Aim: find the biaxial strain in the (110) plane at which Ge (diamond) has a mean nearest-neighbour distance of 2.5159 Å, within 0.0030 Å, using PBE in GPAW. Settings are limited to -1.5, 0, +1.5 and +3 %.

At 0 %, the first run gives 2.4972 Å.

The value so far is too low. Since stretching a crystal usually moves its atoms apart, the next run uses +3 %, which gives 2.5213 Å.

The target lies between the results at 0 % and +3 %, so the next run is at +1.5 %, between them: 2.5081 Å.

The search ends without a match. Of +1.5 % and +3 %, whose results enclose the target 2.5159 Å, +3 % is closer with 2.5213 Å, but still outside tolerance. A linear estimate places the target at about +2.4 %.